### Search over share of Te replaced by Se for the mean nearest-neighbour distance of Bi2Sb2Te3S3 (Cm)

The question was at which share of Te replaced by Se the mean nearest-neighbour distance of Bi2Sb2Te3S3 (Cm) reached 2.8300 Å, within 0.0040 Å. It was answered with MACE-MPA-0+D3(BJ) calculations in MACE. Runs were available for 0, 16.7, 66.7, 83.3 and 100 %, and only for these.

A first run was made at 100 %. It gave 2.8183 Å. Next came 83.3 %, which gave 2.8221 Å. It was chosen because the first run, made at an extreme setting, had given a value that was too low, leaving settings on one side only.

The straight line through the last two points crossed the target at about 49 %. At 66.7 %, the nearest setting, the result was 2.8319 Å. With this the target of 2.8300 Å was met within the tolerance, and the search stopped.